**The maximum zone-centre phonon frequency without LO shift of SiO2 (P6_222) as a function of biaxial strain in the (10-10) plane: locating a target value**

The aim here is to find the biaxial strain in the (10-10) plane at which the maximum zone-centre phonon frequency without LO shift of SiO2 (P6_222) comes to 1183 cm⁻¹, within 3 cm⁻¹. Each step is a MACE-MPA-0 calculation run in MACE. Calculations are available only at -3, -1.5, 0, +1.5 and +3 %, so the answer has to be one of these settings.

The first run, at +3 %, gives 1141 cm⁻¹. 0 % comes next, because the first run sat at an extreme of the range and fell short. It gives 1162 cm⁻¹.

Drawing a straight line through the last two results, we expect the target near -3.0 %. We therefore run at -3 %, the closest available setting, and obtain 1208 cm⁻¹. From a straight line through the two latest points, the target should lie at roughly -1.4 %. A run at -1.5 %, the nearest setting to this, yields 1184 cm⁻¹. We have thus reached 1183 cm⁻¹ within the tolerance, and the search finishes here.